For K2PO3F (Pnma), the strain along [100] under uniaxial stress is varied until the band gap is within 0.006 eV of 5.421 eV. All runs use r2SCAN in GPAW. Calculations are available only at -1.2, 0, +1.2 and +2.4 %.

The search starts at +1.2 %, which gives 5.336 eV. The value is below the target, and the direction of change is not yet known. A second run at −1.2 % gives 5.423 eV. This value meets the target within the tolerance, and the search is finished after two runs.